## Searching crystals that contain nitrogen for a target shear modulus

The task is to find, among 11 crystals that contain nitrogen, one with a shear modulus of 76 GPa ± 3 GPa. Candidates are calculated one by one with PET-MAD-S 1.6 in UPET. The formation energy of each candidate is known from earlier calculations. The table lists it.

| candidate | formation energy (eV/atom) |
|---|---|
| BaGe6N8 (Imm2) | -0.39 |
| YScInN3 (Imm2) | -1.36 |
| NbV2CN2 (Pm) | -0.84 |
| Ba2VBiN4 (P4mm) | -0.58 |
| LuScInN3 (I4mm) | -1.42 |
| ZrNbN2 (P4/mmm) | -1.52 |
| TaV2CN2 (P3m1) | -1.01 |
| MgZn3Si4N8 (P1) | -1.10 |
| AlGa3In4N8 (P-4) | -0.47 |
| Al3P2N (Imm2) | -0.85 |
| Ti3V2CN4 (R3m) | -1.53 |

In crystals that contain nitrogen, formation energy and shear modulus mostly move in opposite directions, according to earlier results. So a higher formation energy points to a lower shear modulus. This guides the choice.

1. TaV2CN2 goes first and gives 225 GPa.
2. That is too high. The next candidate has a higher formation energy. It is BaGe6N8, at -0.39 eV/atom, and it gives 76 GPa.

This crystal meets the target of 76 GPa. The search stops here.